Out of 12 crystals that contain germanium, the aim was to find one with a formation energy of -2.542 eV/atom, allowing 0.100 eV/atom. Candidates were calculated one after another with PBEsol in SIESTA 5.4.2.

The volume per atom of each candidate was already known from earlier calculations and is listed below.

| candidate | structure | volume per atom (Å³) |
|---|---|---|
| Cd2CuGeO4 | Cm | 13.9 |
| Mg2CuGeO4 | Cm | 10.3 |
| Si6Ge2PbC5 | R3m | 14.5 |
| RhGe | Pnma | 15.0 |
| RuGe | P2_13 | 14.2 |
| HfGeO4 | Cmmm | 11.1 |
| Ge2Sn2Se3S5 | Cm | 22.8 |
| SrCuAuGe2 | I-4m2 | 19.7 |
| InNi2Au2Pd2Ge | P3m1 | 15.3 |
| Zr3TaSi3Ge | Pmm2 | 17.4 |
| Hf2SiGeO8 | I-4 | 10.0 |
| GePb2C | Cm | 25.1 |

Earlier data on crystals that contain germanium showed a larger volume per atom mostly paired with a higher formation energy. The next candidate was chosen with this in mind. The first candidate was Cd2CuGeO4, whose formation energy came out as -0.904 eV/atom. Being too high, the result led to the choice of Hf2SiGeO8, a crystal with a smaller volume per atom of 10.0 Å³, which yielded -2.986 eV/atom. From the last two results, a linear estimate gave a volume per atom of about 10.8 Å³. Of those not yet calculated, HfGeO4 was nearest at 11.1 Å³. It gave -2.571 eV/atom. This crystal fell within the tolerance, so the search was complete after three runs.